This section describes how I searched for the pressure at which the lattice parameter c of Ga4In4Se7S (P3m1) equals 31.777 Å within 0.100 Å, with calculations at the LDA level in VASP 6.6.1. Only 0, 2, 4 and 8 GPa can be used as settings.

A first run at 4 GPa results in 30.367 Å.

The value so far is too low. Since pressure usually shortens the lattice parameters, I moved to 0 GPa, which gave 31.810 Å. This falls within the tolerance, which ends the search after two runs.